This section searches for the pressure at which Cu3SbP (P-6m2) has a mean nearest-neighbour distance of 2.2950 Å, within 0.0050 Å. The runs use PET-OMat-S in UPET. The data set covers 0, 5, 10 and 15 GPa and no intermediate settings.

A first calculation at 15 GPa yields 2.2013 Å. So far the result is too low, and pressure usually brings the atoms closer together. This points to 10 GPa as the next setting. It gives 2.2266 Å.

A linear estimate from the previous two runs gives about −3.5 GPa. Next comes 0 GPa, the nearest available setting, with 2.2955 Å. With 2.2955 Å at 0 GPa, the target of 2.2950 Å is met, and the search ends after three runs.